The target is an effective hole mass of 1.954 mₑ for ZrHfTi2O8 (Imm2), to within 0.040 mₑ. Runs with PBEsol in VASP at different values of the biaxial strain in the (001) plane are used to locate it. The calculations are restricted to the following settings: -0.8, 0, +0.8 and +1.6 %.

A first calculation at +0.8 % gives a value of 2.418 mₑ.

The value is above the target. Since one run alone does not indicate the direction, we try 0 %, which gives 2.155 mₑ.

Drawing a straight line through the two most recent points gives roughly -0.61 % for the target. The closest setting we can use is -0.8 %, and it yields 1.971 mₑ.

The search is therefore complete after three runs.